Progress on finding a wanted effective hole mass among crystals of four elements

We search 13 crystals of four elements for one with an effective hole mass of 0.23 mₑ, within 0.04 mₑ, and calculate the effective hole mass with r2SCAN+rVV10 in VASP for one candidate at a time. A relaxation with PBE+D3(BJ) provides the crystal structures for these calculations.

The candidates and their minimum direct gaps, known from earlier calculations, appear in the table.

| candidate | minimum direct gap (eV) |
|---|---|
| GaIn3Te2Se2 (P3m1) | 0.57 |
| LiNbSb2O6 (P4mm) | 1.32 |
| ScSb3Te4Se2 (Pm) | 0.77 |
| W2Mo2SeS7 (Cm) | 1.43 |
| ZrPtSe2S2 (Pm) | 0.82 |
| HfZnAl2O6 (P-3m1) | 1.50 |
| ZrHf2Se2S4 (P3m1) | 1.50 |
| InBi2SbS6 (R3m) | 0.84 |
| ZrHfI2N2 (R3m) | 2.28 |
| GaIn5Te2Se4 (Cm) | 0.46 |
| GaIn3TeSe3 (P3m1) | 0.63 |
| InB5Sb3N3 (C2) | 0.73 |
| PtSn2SeS5 (Cm) | 1.34 |

The search relies on earlier results for crystals of four elements, in which a larger minimum direct gap mostly comes with a larger effective hole mass. Our first calculation, for InBi2SbS6, yields an effective hole mass of 0.57 mₑ. The last value lies above the target, so the next candidate needs a smaller minimum direct gap. We choose GaIn5Te2Se4 (0.46 eV), which gives 0.15 mₑ. A linear estimate from the last two results suggests a minimum direct gap of roughly 0.53 eV. The closest remaining candidate is GaIn3Te2Se2, with 0.57 eV, whose calculation yielded 0.15 mₑ. The last value lies below the target, so the next candidate needs a larger minimum direct gap. We choose GaIn3TeSe3 (0.63 eV), which gives 0.17 mₑ. We are below the target and move to a larger minimum direct gap: InB5Sb3N3, at 0.73 eV, yields 0.23 mₑ. With this result the crystal matches 0.23 mₑ, and the search stops after five runs.